We look for a minimum direct gap of 0.411 eV, within 0.060 eV, among 8 crystals of space group Imm2. One crystal is calculated at a time. The method is optB88-vdW, and the program is SIESTA. Before these calculations, all structures had been relaxed with r2SCAN. Each candidate has a known mean atomic mass. These values are listed here.

| candidate | mean atomic mass (u) |
|---|---|
| Cd3TeSeS | 96.0 |
| Zn3TeSeS | 72.5 |
| BaSrTi2O6 | 41.7 |
| YSc2In2N5 | 47.8 |
| YAlInN3 | 45.5 |
| LaScAl2O6 | 33.4 |
| AlGa4As5 | 68.0 |
| AlGa2Sb3 | 88.6 |

The choice of candidate relies on earlier results for crystals of space group Imm2. In those results, the minimum direct gap is mostly smaller where the mean atomic mass is higher. The search starts with BaSrTi2O6. The result is 1.975 eV. The last result is too high. A higher mean atomic mass should help, so Zn3TeSeS (72.5 u) is calculated. It gives 1.201 eV. The result is above the target. The next candidate should have a higher mean atomic mass. That is AlGa2Sb3, at 88.6 u, which gives 0.383 eV. This crystal reaches 0.411 eV within the tolerance. The search stops here.